**Search among crystals that contain niobium for a specified formation energy**

Which of 14 crystals that contain niobium has a formation energy of −0.41 eV/atom, within 0.10 eV/atom? The formation energy is calculated with r2SCAN in VASP, one candidate at a time. The table below lists the candidates together with their volume per atom, as obtained in earlier calculations.

| candidate | structure | volume per atom (Å³) |
|---|---|---|
| TaNbN | Cm | 13.4 |
| Nb15In | Pm-3m | 18.2 |
| NbAl6Mo | P4/mmm | 15.3 |
| HfTiNb2N4 | P2/m | 10.7 |
| Sr3TaNb2O9 | P-3m1 | 13.2 |
| SrCaNb2O6 | I-42m | 12.8 |
| Nb4As3P | C2 | 17.1 |
| HfNb5C3N3 | Cm | 11.2 |
| Nb12Bi3Sb | Fm-3 | 19.0 |
| Ta2Nb | CdI2 type | 18.7 |
| Nb3Ru | Cmcm | 16.8 |
| NbCuO3 | Cc | 11.0 |
| NbInTe4 | Imma | 32.3 |
| TaNbP2 | P1 | 15.8 |

In earlier results for crystals that contain niobium, the volume per atom and the formation energy mostly rise together: a larger volume per atom is accompanied by a higher formation energy. The choice of candidates follows this trend.

The search is begun with Nb15In, for which −0.02 eV/atom is obtained.

Too high a value calls for a smaller volume per atom, and Nb3Ru, with 16.8 Å³, is calculated next, yielding −0.18 eV/atom.

A straight line through the last two results puts the target at a volume per atom of about 14.8 Å³. Of the candidates left, NbAl6Mo comes nearest, at 15.3 Å³. It gives −0.40 eV/atom.

The search is ended here, since this crystal is the one sought. It was found after three runs.